I go through 13 crystals of three elements one by one, calculating the shear modulus with SevenNet-0 in SevenNet 0.13.0, until one is within 2.00 GPa of 48.88 GPa.

Earlier calculations give the following mean nearest-neighbour distance for the candidates:

```
candidate         mean nearest-neighbour distance (Å)
ZrHf3Se8 (P-4m2)                                 2.73
Hg2SnF6 (P-31m)                                  2.35
Ti4CrN5 (Immm)                                   2.08
FeMoB2 (I4_1md)                                  2.01
ZnIn2O4 (spinel)                                 2.10
AgSbF4 (R-3m)                                    2.32
Zr3Sn3N8 (R-3m)                                  2.14
CaZr4O8 (R-3m)                                   2.19
Zn5Te3Se2 (Cm)                                   2.57
B2SbAs (P-4m2)                                   2.15
BaSrAl8 (Cmmm)                                   2.84
Zn5HgTe6 (Cm)                                    2.69
Al3CoRh2 (P-3m1)                                 2.54
```

Among crystals of three elements, a larger mean nearest-neighbour distance has mostly gone with a lower shear modulus in earlier results, so I let the mean nearest-neighbour distance guide my choice. First candidate: BaSrAl8. Its shear modulus comes out as 14.05 GPa. Below target, so I go to Zn5Te3Se2, with a smaller mean nearest-neighbour distance of 2.57 Å, and get 16.75 GPa. Since the value is too low, I pick CaZr4O8, whose mean nearest-neighbour distance is smaller at 2.19 Å. Result: 28.30 GPa. That is below the target. I move to a smaller mean nearest-neighbour distance and take Ti4CrN5 (2.08 Å), which gives 108.93 GPa. Taking the last two results as a straight line, the target lies at a mean nearest-neighbour distance near 2.16 Å, so I calculate B2SbAs (2.15 Å) next: 50.87 GPa. That is the one. I stop here.